Identification of a crystal of prescribed work function among films that contain aluminium

Calculations with PBE in VASP were performed for one candidate at a time, in order to identify among 17 films that contain aluminium one whose work function is 4.168 eV, within 0.040 eV. Values of the mean nearest-neighbour distance, obtained in earlier calculations, are available for all candidates and are listed below.

```
candidate       crystal structure                     film  mean nearest-neighbour distance (Å)
NbAlRu2(110)               P4/mmm                    8.8 Å                               2.6056
Zr2AlN(10-10)            P6_3/mmc                    5.6 Å                               2.3480
LaMgAlAu(110)               F-43m                   12.7 Å                               2.9753
TaAl(10-10)                  R-3m                    5.1 Å                               2.7209
AlGa2N3(10-10)              P-3m1                    7.7 Å                               1.9512
AlNi(110)               CsCl type                   16.4 Å                               2.4795
TiAlCo2(110)               P4/mmm                    8.3 Å                               2.4598
Al4CuIr(100)                 I422                    9.1 Å                               2.4888
Al2Ag2Sn(001)                   –  10 Å, Sn at the surface                               2.7528
Al2Ni(10-10)                    –   7 Å, Ni at the surface                               2.5130
LaAlNiSb(100)              Pmn2_1                    4.2 Å                               2.5232
Al3Pd2(0001)                P-3m1                   15.7 Å                               2.5604
Al2CoNi(100)               I4/mmm                    4.1 Å                               2.4703
Zr3Al(111)             Cu3Au type                    5.1 Å                               2.9293
Al2CuAg(010)                   Cm                    4.4 Å                               2.5620
Al4CuRu(100)                 I422                    6.0 Å                               2.5105
AlNi6Pt(111)                    –   8 Å, Al at the surface                               2.5200
```

The selection was guided by earlier results for films that contain aluminium, in which a larger mean nearest-neighbour distance is mostly accompanied by a smaller work function.

The first candidate is Al4CuIr(100), whose work function was calculated as 4.225 eV. A crystal with a larger mean nearest-neighbour distance was needed after this high value, and LaAlNiSb(100), at 2.5232 Å, was calculated, giving 4.504 eV. Against the rule of thumb, LaAlNiSb(100) led away from the target. The mean nearest-neighbour distance is thus not the sole factor, and further candidates were considered. A crystal with a larger mean nearest-neighbour distance was needed after this high value, and TaAl(10-10), at 2.7209 Å, was calculated, giving 4.149 eV. The result matches the target of 4.168 eV, and the search among the crystals was ended.